Tuning the in-plane stress of YAlN2 (P3m1) by biaxial strain in the (0001) plane

Target: an in-plane stress of -3.97 GPa for YAlN2 (P3m1), within 0.30 GPa. Variable: biaxial strain in the (0001) plane. Method: LDA in VASP. The set of possible settings is fixed. It consists of -2, -1, +1 and +2 %.

At -1 %, the first run gives -1.78 GPa. Because more stretching needs more tensile stress and the current value is too high, the next setting to try is -2 %. This yields -3.78 GPa. The result is close enough to the target -3.97 GPa. No further run is needed.